The target was a minimum direct gap of 7.285 eV, within 0.100 eV, among 13 crystals that contain oxygen. Calculations used G0W0@PBE in VASP, one candidate at a time. The crystal structures had been relaxed with PBEsol before these calculations. For all candidates, the mean atomic mass was known beforehand:

```
candidate  structure  mean atomic mass (u)
ScTaO4          P2_1                 48.32
SiO2           Fd-3m                 20.03
ZrHfO4          R-3m                 55.62
B3BiO6            C2                 33.74
ZrHf3O8           P1                 62.89
MgO        rock salt                 20.15
CaSeO4        I4_1/a                 30.51
Rb2KNbO8       I-42m                 35.91
Y2HfGeO7          Cm                 49.18
BaO2          I4/mmm                 56.44
YAlO3           Imma                 32.78
RbO3F            R3m                 30.49
YAgSO           Pmm2                 61.21
```

Earlier data on crystals that contain oxygen linked a higher mean atomic mass with a smaller minimum direct gap in most cases. This relation, limited to crystals that contain oxygen, directed the search.

The search began with Rb2KNbO8, which gave 5.805 eV.

Since the value fell short of the target, MgO was chosen for its lower mean atomic mass of 20.15 u. Its result was 7.223 eV.

The match was found here, after two runs.